**Biaxial strain in the (0001) plane required for a given mean nearest-neighbour distance of SiGe (wurtzite)**

Calculations with MACE-MPA-0 in MACE 0.3.16 are used to find the biaxial strain in the (0001) plane that brings the mean nearest-neighbour distance of SiGe (wurtzite) to 2.4403 Å within 0.0004 Å. Calculations are available only at the following settings: 0, +1.2, +2.4 and +3.6 %.

An initial run is made at 0 % and gives 2.4175 Å.

At this stage the result is too low. It is known that stretching a crystal usually moves its atoms apart. The search therefore moves to +2.4 %, where the value is 2.4406 Å.

The result agrees with the target of 2.4403 Å within the tolerance, so no further runs are needed.